# Tuning the transverse strain of HfNi2Si2 (I4/mmm) by varying the strain along [001] under uniaxial stress

For HfNi2Si2 (I4/mmm), which strain along [001] under uniaxial stress gives a transverse strain of 0.60 %, to within 0.08 %? Calculations with MACE-MPA-0, run in MACE, will tell us. Calculations can only be run at the following settings: -2, -1, +1 and +2 %.

The first calculation is made at +1 % and gives −0.38 %.
At this stage the value is too low. We know that a crystal that is stretched in one direction usually shrinks across it, so we move to −2 % and obtain 0.79 %.
Between −2 % and +1 % lies the target, so we run at −1 % and get 0.39 %.
No available setting meets the target. The results for the neighbouring settings −2 % and −1 % bracket 0.60 %, yet both lie outside the tolerance. The best we can do is −2 %, which gives 0.79 %, and linear interpolation puts the target at roughly −1.5 %.